In this example we have 13 crystals that contain titanium and want to find one whose formation energy is −0.58 eV/atom, within 0.08 eV/atom. The formation energy is calculated for one candidate at a time, using PBEsol in Quantum ESPRESSO 7.5. The table below gives the mean atomic mass of each candidate, a value we already know before the search begins.

\begin{tabular}{lrr}
\hline
candidate & structure & mean atomic mass (u) \\
\hline
Ti3Ta5C4 & P3m1 & 91 \\
TiNi2IrSi4 & Pm & 59 \\
TiCo6Mo & P4/mmm & 62 \\
Zr4TiC2N3 & I4/mmm & 48 \\
HfTiGe2O6 & P4/mmm & 47 \\
Sr3HfTiO7 & I4mm & 50 \\
Ti12In2TlSn & P-6m2 & 70 \\
TiRuO3 & R3c & 39 \\
TiNbW2Si4 & Pmm2 & 78 \\
TiNiSiGe & Pmn2\_1 & 52 \\
TiNbCrN3 & P3m1 & 39 \\
HfTiWN3 & Imm2 & 75 \\
TiIn & Imma & 81 \\
\hline
\end{tabular}

To choose among the candidates, we rely on earlier results for crystals that contain titanium. In those, a higher mean atomic mass has mostly been accompanied by a higher formation energy.

Our first choice is Sr3HfTiO7. Its formation energy turns out to be −3.27 eV/atom. To bring the value up toward the target, we pick a crystal with a higher mean atomic mass, namely Ti3Ta5C4 with 91 u. It yields −0.58 eV/atom. This crystal therefore meets the target of −0.58 eV/atom within the tolerance, and the search stops after two runs.